Sought is the share of Hf replaced by Nb that brings the volume per atom of HfB2 (P6/mmm) to 9.62 Å³, to within 0.03 Å³, as calculated with PBE in ABINIT 10.8.3. Runs can be done only at 0, 25, 50, 75 and 100 %.

At 25 %, the first run gives 9.78 Å³. Since the value is too high and a single run gives no direction, a second run follows at 75 %, with 9.44 Å³. A straight line through the last two runs reaches the target at about 49 %. The nearest available setting is 50 %, which gives 9.61 Å³. That result is close enough to the target of 9.62 Å³, and the search stops after three runs.

Each run mentioned above appears in the following table, in the order it was made.

| share replaced (%) | volume per atom (Å³) |
|---|---|
| 25 | 9.78 |
| 75 | 9.44 |
| 50 | 9.61 |